Target: a density of 7.9 g/cm³ (tolerance 0.2 g/cm³) among 12 crystals of three elements. I run PET-MAD-S 1.6 in UPET 0.3.1 on one candidate after another. For all candidates the mean atomic mass is known beforehand, as listed here:

\begin{tabular}{lr}
\hline
candidate & mean atomic mass (u) \\
\hline
Rb2BrCl (P4mm) & 72 \\
Ni2AsP (Amm2) & 56 \\
Mg3GaAs (Pm-3m) & 44 \\
H4NF (P6\_3mc) & 6 \\
Ti3PtSi4 (P2\_1/m) & 56 \\
NbMo2N3 (P-3m1) & 54 \\
MgCu2O3 (Pmmn) & 33 \\
CoSbS (Pmn2\_1) & 71 \\
Al4Pt3Ir (R3) & 111 \\
Ca2AuC (Cmcm) & 72 \\
ZrHf2N4 (spinel) & 72 \\
LiGaAg2 (Heusler) & 73 \\
\hline
\end{tabular}

My choice follows earlier results for crystals of three elements, in which a higher mean atomic mass mostly came with a higher density. For Ca2AuC, the first candidate, the density is 5.8 g/cm³. Below target, so I go to LiGaAg2, with a higher mean atomic mass of 73 u, and get 7.8 g/cm³. It matches 7.9 g/cm³ within the tolerance, so this is the crystal I wanted.